The aim was to find the strain along [0001] under uniaxial stress at which the density of Ga2InAu2 (P6_3/mmc) reached 10.514 g/cm³ within 0.006 g/cm³. This was determined from optB86b-vdW calculations in VASP. The grid of settings comprised 0, +1, +2 and +3 % only.

The search began at +1 %, where the value was 10.501 g/cm³. The run so far had given a value that was too low. The next setting, 0 %, was taken on the side indicated because stretching a crystal usually lowers its density. It yielded 10.529 g/cm³. The search ended without a suitable setting. The results for the neighbouring settings 0 % and +1 % bracketed the target of 10.514 g/cm³, yet both lay outside the tolerance. Of the two, +1 % came closest, giving 10.501 g/cm³, and a straight line between them reached the target at roughly +0.5 %.